**Searching films with (010) faces for a target band gap**

Search among 12 films with (010) faces for one with a band gap of 0.5 eV, with a tolerance of 0.1 eV. The band gap of each candidate is calculated in turn, with LDA in Quantum ESPRESSO.

Known mean nearest-neighbour distances of the candidates, taken from earlier calculations:

| candidate | crystal structure | film | mean nearest-neighbour distance (Å) |
|---|---|---|---|
| Li3Zn2SbO6(010) | C2/m | 13.4 Å | 1.997 |
| Fe2Co(010) | Cmmm | 11.8 Å | 2.372 |
| TiSiO4(010) | Cmmm | 12.5 Å | 1.792 |
| ZnAg3(010) | C2/m | 8.5 Å | 2.630 |
| LaYSc2O6(010) | Cm | 3.4 Å | 2.002 |
| HfTiN2(010) | C2/m | 7.7 Å | 2.047 |
| TiVSi4(010) | Amm2 | 5.1 Å | 2.443 |
| ZrPbS3(010) | Pnma | 7.4 Å | 2.450 |
| Sc2TiSiO7(010) | Cm | 8.6 Å | 1.758 |
| TiMo(010) | Cmmm | 18.4 Å | 2.613 |
| TiTaWMo(010) | Cmm2 | 9.1 Å | 2.665 |
| HfTiO4(010) | Pc | 4.9 Å | 1.886 |

Previous data on films with (010) faces link a larger mean nearest-neighbour distance to a smaller band gap in most cases, and that steers which candidate comes next. HfTiO4(010) is calculated first and gives 3.5 eV. Too high. Next is TiMo(010), which has a larger mean nearest-neighbour distance (2.613 Å), giving 0.0 eV. The two most recent results, joined by a straight line, point to a mean nearest-neighbour distance of roughly 2.509 Å. ZrPbS3(010), with 2.450 Å, is the nearest remaining candidate, and its calculation gave 1.5 eV. Ending the search at this point. The runs made so far, read together with the search rule, place the mean nearest-neighbour distance of the wanted crystal between 2.450 Å and 2.613 Å. No candidate left untried has a mean nearest-neighbour distance in that interval. The nearest we came was TiMo(010)'s value of 0.0 eV.